The aim is to establish, by rev-vdW-DF2 calculations in VASP, the biaxial strain in the (010) plane at which the volume per atom of CdSnO2 (Cm) equals 15.556 Å³ to within 0.020 Å³. The settings that can be calculated are -1.5, -1, -0.5 and 0 %. Values in between cannot be run.

The first run, at 0 %, gives 15.615 Å³.

Because stretching a crystal usually gives it more volume, a value that is too high points towards -0.5 %. That setting is run next and yields 15.516 Å³.

No setting meets the tolerance. The target of 15.556 Å³ lies between the results for -0.5 % and 0 %, which are neighbouring settings, but neither is close enough. The nearer is -0.5 %, at 15.516 Å³. A straight line between the two results reaches the target at about -0.30 %.